The aim here is to find the biaxial strain in the (001) plane at which AlSb (zinc blende) has a volume per atom of 29.823 Å³, within 0.070 Å³, using PBE+D3 calculations in CP2K. Calculations can be carried out only at -1.5, 0, +1.5 and +3 %, so any answer is restricted to these settings.

Starting at +1.5 % gives a value of 30.231 Å³.

Because stretching a crystal usually gives it more volume and the current value is too high, the workflow selects 0 % as the next setting. It returns 29.776 Å³.

The result is close enough to 29.823 Å³, and the search stops here after two runs.